**Finding a target maximum zone-centre phonon frequency without LO shift among crystals of space group C2/m**

I looked among 15 crystals of space group C2/m for a maximum zone-centre phonon frequency without LO shift of 368.94 cm⁻¹, within 20.00 cm⁻¹. The maximum zone-centre phonon frequency without LO shift was calculated for one candidate after another, with PET-OMat-S in UPET.

The table below lists the volume per atom of each candidate, taken from earlier calculations.

```
candidate   volume per atom (Å³)
CoNi2Pt                   12.176
HfW5N6                    11.109
Ta7NbC8                   11.250
CsYZn8                    24.783
YSc2N3                    12.607
Na2TaNbN4                 12.227
MnCo3                     10.915
Ni5Se8                    17.584
AuPd3Sn4                  21.376
Sc4Al3InN8                10.591
HfPt2SnS8                 22.192
ZrTa2CrW2                 17.475
Sc5AlN6                   11.064
Zr6C5N                    12.915
Pb2BiPS6                  23.635
```

I relied on a trend seen in earlier results for crystals of space group C2/m: where the volume per atom is larger, the maximum zone-centre phonon frequency without LO shift mostly falls. My first calculation was for Sc5AlN6. The result is 680.66 cm⁻¹. The result lies above the target, so the next candidate was Ni5Se8, with a larger volume per atom of 17.584 Å³. Its result is 249.48 cm⁻¹. A straight line through the last two results puts the target at a volume per atom of about 15.778 Å³. Of the remaining candidates, ZrTa2CrW2 comes nearest, at 17.475 Å³. It gives 365.32 cm⁻¹. This crystal meets the target of 368.94 cm⁻¹, and I ended the search here.